At which biaxial strain in the (0001) plane does the density of TiSiC2 (P6_3mc) come to 3.496 g/cm³, within 0.007 g/cm³? We run PBEsol calculations in GPAW to find out. We restrict the search to -1.5, 0, +1.5 and +3 %, since the setup allows runs at these settings only.

The first result is 3.582 g/cm³, at 0 %. The current value is too high, and stretching a crystal usually lowers its density. The next run therefore uses +3 % and returns 3.497 g/cm³. The result matches 3.496 g/cm³ within the tolerance, and the search stops after two runs.